Target: a net spin moment per atom of 0.245 μB, within 0.040 μB, among 11 crystals that contain carbon. Each candidate is calculated separately with PBE in the unnamed plane-wave code.

The table lists the density of states near the Fermi level of each candidate, known from previous calculations.

```
candidate,DOS within 0.2 eV of the Fermi level (states/eV per atom)
Al2Fe3Mo3C2 (P-4m2),0.8
Pr3AlC (Pm-3m),4.0
Co8CN (Fm-3m),1.4
Nb4CrCN4 (R3m),0.4
TiSnPb3C3 (P3m1),0.5
NbCr3C4 (Pmmm),0.8
Ca3VAs2C (P-6m2),0.6
Ni8CN (Fm-3m),1.6
VSi3C4 (P3m1),0.3
Pr3InC (Pm-3m),4.0
TaCrC2 (P4/mmm),0.5
```

The choice leans on earlier results for crystals that contain carbon, where a higher density of states near the Fermi level has mostly meant a larger net spin moment per atom.

1. Candidate 1 is Pr3AlC, with a net spin moment per atom of 1.226 μB.
2. That's too high, so next is a crystal with a lower density of states near the Fermi level: Al2Fe3Mo3C2, at 0.8 states/eV per atom. It gives 0.507 μB.
3. The result is above the target, so the next candidate should have a lower density of states near the Fermi level. VSi3C4 has 0.3 states/eV per atom and comes out at 0.074 μB.
4. The result is below the target, so the next candidate should have a higher density of states near the Fermi level. Ca3VAs2C has 0.6 states/eV per atom and comes out at 0.331 μB.
5. Too high. Going to a lower density of states near the Fermi level, I picked Nb4CrCN4 (0.4 states/eV per atom), which gives 0.218 μB.

So this crystal is the one, and no further candidates need checking.